This entry documents a search for the share of Nb replaced by V at which Nb3Pt (Pm-3n) attains a lattice parameter a of 5.160 Å (tolerance 0.020 Å), using SevenNet-0 in SevenNet. The search is restricted to the computed settings, namely 0, 16.7, 66.7 and 100 %.

A first calculation at 0 % gives 5.207 Å. A value that is too high at the outermost setting leaves only one direction open. This was the outcome of the first run, and the search continued with 16.7 %, which gave 5.157 Å. This value lies within the tolerance of the target, and the search stops after two runs.